This study searches 9 sheets that contain gallium for a band gap of 1.201 eV within 0.070 eV. Each candidate is evaluated in turn with PBE+D3(BJ) as implemented in GPAW.

The mean nearest-neighbour distance of each candidate, known from earlier calculations, is listed below.

```
candidate,form,mean nearest-neighbour distance (Å)
Ta2GaBiSe8,single layer,2.5445
GaIn3S4,2 layers,2.4603
GaN,single layer,1.8849
GaInSeS,"turned 180°, Se over a hollow",2.5133
Ga8Se5S3,single layer,2.4120
GaSbSe2S,"turned 180°, Se over Sb",2.6249
GaS,"parallel, S over Ga",2.3562
Ga5In3Se8,2 layers,2.5141
AlGaIn2Se4,single layer,2.5237
```

Among sheets that contain gallium, previous calculations show that a larger mean nearest-neighbour distance generally accompanies a smaller band gap. The selection is informed by this correlation.

We begin with GaSbSe2S, for which the band gap is 0.454 eV.

With the value too low, a smaller mean nearest-neighbour distance is sought, and GaS (2.3562 Å) is selected. It returns 2.083 eV.

From a linear estimate through the last two points, the target should lie at a mean nearest-neighbour distance of approximately 2.5017 Å. We therefore calculate GaInSeS (2.5133 Å), the nearest remaining candidate, obtaining 1.154 eV.

As this matches the target within the tolerance, the crystal sought has been found and the search terminates.